At what strain along [1-100] under uniaxial stress does the uniaxial stress of HfS2 (CdI2 type) come to 1.481 GPa, within 0.300 GPa? To find out, calculations were run with PBE+D3(BJ) in VASP 6.6.1. Calculations are available only at the settings -2, -1, +1 and +2 %.

The initial run is made at +2 % and gives 2.705 GPa. The value so far is too high. Since more stretching needs more tensile stress, the next run used +1 %, which gave 1.374 GPa. This is close enough to the target of 1.481 GPa, and the search stops.